The task is to find the strain along [010] under uniaxial stress at which Ti2PdPtSi4 (Pm) has a uniaxial stress of -1.27 GPa. A deviation of 0.20 GPa is allowed. Each run is a calculation with PET-MAD-S 1.6, done in UPET 0.3.1. The runs can be done at -2, -1, +1 and +2 %. No other settings are possible.

The first setting is -1 %. The value there is -0.79 GPa.

The value so far is too high. We know that more stretching needs more tensile stress. So the next setting is -2 %, on the side this points to. It gives -1.40 GPa.

The target of -1.27 GPa is reached within the tolerance. The search ends after two runs.